At which strain along [001] under uniaxial stress does the density of SrTi2PbO6 (P4/mmm) reach 6.56 g/cm³, within 0.01 g/cm³? We answer this with PBE calculations in VASP 6.6.1. Only the settings -3, -2, -1 and 0 % can be computed, and the search is restricted to them.

A first run at 0 % yields 6.53 g/cm³.

The value so far is too low. Since stretching a crystal usually lowers its density, the next run moves to -1 %. It gives 6.56 g/cm³. The result is close enough to 6.56 g/cm³, and no further runs are needed.